Among 8 crystals of four elements, we look for an effective hole mass of 0.441 mₑ, give or take 0.050 mₑ. The candidates are calculated one after another using PBE in GPAW 26.7.0. Earlier work has given us the band gap for all candidates, shown in the following table.

| candidate | structure | band gap (eV) |
|---|---|---|
| Ni4SiGeO8 | F-43m | 0.82 |
| Li6LaYP4 | P2/m | 0.41 |
| Li2Ag2BrCl3 | Pmm2 | 2.02 |
| LiCrAsCl | P3m1 | 0.80 |
| GaTlTeSe | Fmmm | 0.44 |
| Li2GeSeS2 | Cc | 1.91 |
| LiPbIO | C2/m | 2.43 |
| SiGe2SnO8 | Cmm2 | 1.40 |

In earlier results for crystals of four elements, band gap and effective hole mass mostly rise together: a larger band gap tends to mean a larger effective hole mass.

For Li2Ag2BrCl3, the first candidate, we obtain 0.989 mₑ.

With the result above the target, the next choice is SiGe2SnO8, which has a smaller band gap of 1.40 eV. Its result is 1.431 mₑ.

The rule of thumb does not hold for SiGe2SnO8, whose result moved away from the target. Other factors besides the band gap matter, so we carry on. Since the result is above the target, we pick a crystal with a smaller band gap, namely Li6LaYP4 (0.41 eV). It gives 0.425 mₑ.

The search stops at Li6LaYP4, which gives 0.425 mₑ and so meets the target. It took three runs.